Calculations with r2SCAN in GPAW were used to establish the biaxial strain in its plane at which In2GeTe4 (single layer) attained a work function of 5.365 eV, with a tolerance of 0.005 eV. The grid of settings comprised -1.5, -0.75, 0, +0.75 and +1.5 % only.

The search began at 0 %, where the value was 5.329 eV.

The result fell short of the target. With only one point available, the direction of change was unknown, and a further run at +0.75 % gave 5.354 eV.

The value had moved towards the target without reaching it, so the search continued in the same direction at +1.5 %, giving 5.366 eV.

The value was within the tolerance, and the search was complete after three runs.